Search for a specified longitudinal speed of sound among crystals that contain nitrogen

The task is to identify which of 14 crystals that contain nitrogen has a longitudinal speed of sound of 7.5 km/s, within 0.2 km/s. The longitudinal speed of sound is calculated for one candidate at a time with LDA in Quantum ESPRESSO 7.5. For all candidates, the mean atomic mass is available in advance, as given in the following table.

| candidate | structure | mean atomic mass (u) |
|---|---|---|
| Sc2AlInN4 | P2/m | 35.97 |
| Al2PN | R-3m | 24.74 |
| ScInN2 | C2/m | 46.95 |
| YScGaInN4 | P2/m | 46.80 |
| BN | zinc blende | 12.41 |
| YScAlN3 | P3m1 | 33.81 |
| Hf2CN | P4/mmm | 95.75 |
| WMoN2 | Pmm2 | 76.95 |
| ScAlIn2N4 | Cmmm | 44.70 |
| YScN2 | Pmmn | 40.47 |
| AlN | wurtzite | 20.49 |
| Y2ScAlN4 | Cmmm | 38.22 |
| Ti4C3N | Pm-3m | 30.19 |
| Y2Al3GaN6 | P3m1 | 34.38 |

Within crystals that contain nitrogen, earlier results show a lower longitudinal speed of sound for most of those with a higher mean atomic mass. This serves as a guide in choosing among the candidates.

A first calculation, for YScGaInN4, gives 6.8 km/s. The result lies below the target, so YScN2 is taken next because of its lower mean atomic mass of 40.47 u. It gives 8.6 km/s. A linear estimate from the last two results places the target near a mean atomic mass of 44.34 u. The closest remaining candidate is ScAlIn2N4, at 44.70 u. Its result is 7.5 km/s. This is the crystal that was sought, and the search ends.